Work function of Zn (hcp) as a function of thickness of a film with (0001) faces

This search looks for the thickness of a film with (0001) faces at which the work function of Zn (hcp) comes to 4.22 eV, to within 0.01 eV. PBE calculations, run in Quantum ESPRESSO. Runs are possible only at 4.9, 7.4, 9.9 and 12.4 Å.

The first calculation, at 4.9 Å, returns 4.33 eV.

Starting at an end of the range gave a value that was too high. That leaves settings on one side only. The next run uses 7.4 Å and gives 4.23 eV.

This result is close enough to 4.22 eV, and the search ends.